We want to find the share of Ta replaced by Hf at which Ta3Sn (Pm-3n) has a lattice parameter a of 5.3022 Å, give or take 0.0020 Å. To find it, we run PET-MAD-S 1.6 in UPET 0.3.1. The set of possible runs is limited to 0, 4.17, 8.33 and 16.67 %.

Starting at 8.33 %, the result is 5.3069 Å. That's over the target, and a single run doesn't show the direction. So we try 16.67 %, and that gives 5.3311 Å. We moved away from the target, so the next run is on the other side, at 0 %, giving 5.2826 Å. The target lies between the results at 0 % and 8.33 %, so we try 4.17 %, which sits between them. It gives 5.2949 Å. The search ends without a match. Settings 4.17 % and 8.33 % are neighbours, and the target of 5.3022 Å lies between their results, but neither result is within the tolerance. The closer of the two is 8.33 %, at 5.3069 Å. Drawing a straight line between the two results, the target would be reached at about 6.7 %.